The mean nearest-neighbour distance of Mg4Zn3O7 (R-3m) depends on the biaxial strain in the (0001) plane. We look for the setting that gives 2.1253 Å, within 0.0020 Å. Each run uses r2SCAN in the unnamed plane-wave code. The runs exist for -1.2, 0, +1.2 and +2.4 %, and for no other settings.

The search starts at 0 %, with a result of 2.1117 Å. Our current result is too low. Because stretching a crystal usually moves its atoms apart, we choose +2.4 % next. That run gives 2.1370 Å. The linear estimate from the last two runs is about +1.3 %. The nearest setting we can use is +1.2 %. The result is 2.1243 Å. This meets the target of 2.1253 Å. The search ends.

The table below gives the runs in the sequence they were made.

```
strain (%),mean nearest-neighbour distance (Å)
0,2.1117
2.4,2.1370
1.2,2.1243
```